Suppose we need GaSe (single layer) with a film height of 4.82 Å, within 0.01 Å. Which biaxial strain in its plane achieves this? Calculations with r2SCAN in VASP 6.6.1 will tell. Calculations are available only at the following settings: -2, -1, 0, +1 and +2 %.

At 0 %, the first result is 4.75 Å. Because the result is too low and one run gives no direction, we add a run at +1 %, which yields 4.72 Å. A straight line through the last two runs reaches the target at about −2.3 %. The nearest available setting is −2 %, which gives 4.82 Å. Since this result is within the tolerance of the target, no further run is needed.